**Exercise: the mean nearest-neighbour distance of MgGa4CdO8 (F-43m) as a function of the share of Ga replaced by Al**

For MgGa4CdO8 (F-43m), we look for the share of Ga replaced by Al at which the mean nearest-neighbour distance comes to 1.949 Å, allowing a deviation of 0.002 Å. Each run uses PBEsol in VASP. Calculations are available only at the following settings: 0, 25, 50, 75 and 100 %.

To start, we try 0 %, which gives 2.009 Å. Here the first result is too high, and it came from an extreme setting. That leaves settings on one side only. Taking 50 % next, we obtain 1.956 Å. That step went the right way but not far enough, so the next run is at 75 %, further on. It gives 1.949 Å. Here the result meets the target within the tolerance, and the search is complete after three runs.